### Tuning the volume per atom of PbO2 (rutile) by share of Pb replaced by Si

The question is at which share of Pb replaced by Si the volume per atom of PbO2 (rutile) equals 8.5 Å³, to within 0.3 Å³. It is answered by PET-OMAD-S calculations carried out in UPET 0.3.1. Runs are available only at the following settings: 0, 25, 50, 75 and 100 %.

The initial calculation at 25 % yields 12.5 Å³. The value is too high, and the direction of change is not yet known. A second run at 50 % gives 11.0 Å³. A straight line through the two most recent results crosses the target at approximately 92 %. Calculated at 100 %: 7.9 Å³. The target lies between the results at 50 % and 100 %. The next run is at 75 %, which lies between them, and gives 9.4 Å³. 75 % and 100 % are neighbouring settings, and the target of 8.5 Å³ lies between their results. Neither result is within the tolerance. The closer one is obtained with 100 %: 7.9 Å³. Linear interpolation between the two results reaches the target at about 90 %.